Finding the share of La replaced by Pb that gives LaS (rock salt) the wanted entropy at 298 K

We looked for the share of La replaced by Pb at which the entropy at 298 K of LaS (rock salt) comes to 33.1 J/(K·mol of atoms), give or take 0.6 J/(K·mol of atoms). All runs were done with PBEsol in VASP 6.6.1. Keep in mind that results exist only at 0, 25, 50, 75 and 100 %.

Starting at 100 %, we get 44.8 J/(K·mol of atoms). An extreme setting was tried first. The value there is too high. Only one direction is left open. Setting 50 % is run next. It yields 41.3 J/(K·mol of atoms). Since the last step helped but not enough, we push on to 25 %, which gives 37.0 J/(K·mol of atoms). From the last two runs, a linear estimate gives roughly 2 %. The next run is at 0 %, the nearest available, and gives 32.9 J/(K·mol of atoms). It is within the tolerance, so the search is done after four runs.